# Finding the right minimum optical phonon frequency among crystals that contain arsenic

We looked among 10 crystals that contain arsenic for one whose minimum optical phonon frequency came to 66.6 cm⁻¹, within 3.0 cm⁻¹, calculating one candidate after another with PBE in GPAW. The table below shows the bulk modulus for every candidate, taken from earlier calculations.

```
candidate   structure  bulk modulus (GPa)
AlGaBAs3         P3m1                  76
Al2InSbAs2      I-4m2                  54
AlGa5As6           Cm                  64
ScAsO4            I-4                  10
LiGaAsI           R3m                  32
RuOsAs4          P2/m                 158
WSiAs          P4/nmm                 169
Li3LaAsP         P3m1                  55
In2BAsP2         Imm2                  73
Sr4As2O        I4/mmm                  47
```

The choice of candidates drew on a pattern seen earlier in crystals that contain arsenic: where the bulk modulus was higher, the minimum optical phonon frequency was mostly higher as well. First came RuOsAs4, and its minimum optical phonon frequency turned out to be 128.9 cm⁻¹. Since the value was above the target, AlGa5As6 was tried next, with a lower bulk modulus of 64 GPa. The result was 60.1 cm⁻¹. Fitting a straight line to the two latest results gave a bulk modulus of about 73 GPa. The nearest remaining candidate, In2BAsP2 with 73 GPa, yielded 66.2 cm⁻¹. This crystal met the target, and the search ended there.